## Electron affinity among films that contain sulfur

This entry searches 11 films that contain sulfur for an electron affinity of 1.4 eV, allowing a deviation of 0.1 eV. Each candidate is calculated separately with PBE in CP2K 2026.2. Before these calculations, the structures were relaxed with a different method, LDA.

The table below gives, for each candidate, the band gap obtained in earlier calculations.

```
candidate,crystal structure,film,band gap (eV)
Ga2S3(110),Imm2,13.7 Å,2.308
PdPtSe2S2(010),P2_1/c,5.6 Å,0.259
Zn5Se2S3(11-20),R3m,5.7 Å,2.479
Pt3Se4S2(010),Cm,3.7 Å,0.206
CdHgTeS(11-20),P3m1,8.7 Å,1.158
CaMoS2Cl(100),I-4m2,7.6 Å,0.246
BaS(110),rock salt,4.4 Å,2.534
K2PtS2(010),Immm,6.9 Å,1.370
IrSbS(110),Pmn2_1,12.1 Å,0.371
MgSnTeS(11-20),R3m,10.1 Å,0.589
Zr2TeSO2(100),P2_1,5.8 Å,0.994
```

The choice follows a trend seen in earlier results for films that contain sulfur, in which a larger band gap mostly goes with a smaller electron affinity. The first calculation concerns Zr2TeSO2(100), and the result is 4.0 eV. Since the value is too high, BaS(110) is calculated next, its band gap (2.534 eV) being larger. The result is 1.4 eV. This crystal therefore meets the requirement, and the search ends.